We want the strain along [1-100] under uniaxial stress at which Al2PN (R3m) has a mean nearest-neighbour distance of 2.0297 Å, give or take 0.0007 Å. I used PBE+D3 in SIESTA to find it. I can only run it at -3, -2, -1 and 0 %.

I started at 0 %. That gives 2.0395 Å. Right now the value is too high. Since stretching a crystal usually moves its atoms apart, I moved to -2 %. The value there is 2.0297 Å. This is close enough to 2.0297 Å. The search ends after two runs.